The question was which of 13 crystals that contain chromium had a maximum atomic spin moment of 2.31 μB, within 0.06 μB. The maximum atomic spin moment was calculated with PBEsol in the unnamed plane-wave code, one candidate at a time. Previous calculations supplied the density of states near the Fermi level of all candidates, which are set out in the following table.

\begin{tabular}{lrr}
\hline
candidate & structure & DOS within 0.2 eV of the Fermi level (states/eV per atom) \\
\hline
Ba2VCrO6 & P4/mmm & 0.44 \\
Ba2CrNiO6 & P4/mmm & 0.67 \\
CrRh3 & Cu3Au type & 0.90 \\
Ta2CrC3 & Immm & 0.38 \\
Sr2CrGeO6 & P-3m1 & 0.49 \\
CrPt & P4/mmm & 1.06 \\
Cr2GaAuO4 & C2/m & 0.25 \\
CrNi3 & R-3m & 1.49 \\
ZrCrN2 & P4/mmm & 0.35 \\
ZrCr2N3 & I4/mmm & 0.49 \\
CrAg2O2 & P-3m1 & 0.51 \\
Cr3Fe3Sn2 & P-6m2 & 0.76 \\
CrCo2Ge & Heusler & 0.61 \\
\hline
\end{tabular}

Among crystals that contain chromium, a higher density of states near the Fermi level had mostly gone with a smaller maximum atomic spin moment in earlier results. The choice of candidates followed this trend.

A first calculation, for CrNi3, gave a maximum atomic spin moment of 0.34 μB.

As the value was below the target, Sr2CrGeO6 was calculated next, having a lower density of states near the Fermi level, 0.49 states/eV per atom. It gave 1.60 μB.

The result fell short of the target, and a candidate with a lower density of states near the Fermi level was chosen, Cr2GaAuO4 at 0.25 states/eV per atom. This gave 2.26 μB.

This result met the target of 2.31 μB within the tolerance, so the crystal sought had been identified after three runs.